**Which biaxial strain in the (110) plane gives MgZnO2 (P4/mmm) the band gap we want?**

At which biaxial strain in the (110) plane does the band gap of MgZnO2 (P4/mmm) reach 1.383 eV, to within 0.008 eV? Calculations with PBEsol in GPAW can answer that. Here the choice is restricted: a run can be set up at 0, +0.8, +1.6 and +2.4 %, but nowhere else.

The first run, at 0 %, gives 1.557 eV.

With the first run at a limit of the range and its value too high, the remaining candidates all lie on one side. Trying +1.6 % next gives 1.458 eV.

Going by a straight line through the last two runs, the target should be near +2.81 %. The nearest setting, +2.4 %, produces 1.388 eV.

This lands close enough to the target of 1.383 eV, and the search stops there.

The table below lists every run described above, in the order in which it was made.

| strain (%) | band gap (eV) |
|---|---|
| 0 | 1.557 |
| 1.6 | 1.458 |
| 2.4 | 1.388 |